Memo: biaxial strain in the (0001) plane needed to reach a target volume per atom for WMoTeSe3 (P3m1)

Target: a volume per atom of 20.465 Å³ for WMoTeSe3 (P3m1), within 0.060 Å³. The setting varied is biaxial strain in the (0001) plane, and the volume per atom is calculated with PBE+D3(BJ) using VASP. Only the following settings can be checked: -3.6, -2.4, -1.2 and 0 %.

Run 1 was made at 0 % and gave 20.848 Å³.

At this stage the value is too high. Given that stretching a crystal usually gives it more volume, -2.4 % is the setting to try. It returns 20.059 Å³.

Drawing a straight line through the last two results puts the target near -1.2 %. At -1.2 %, the nearest setting available, the result is 20.451 Å³.

That is within tolerance of the target, so the search stops here.

All runs described above are listed below in the order they were made.

```
strain (%)  volume per atom (Å³)
0                         20.848
-2.4                      20.059
-1.2                      20.451
```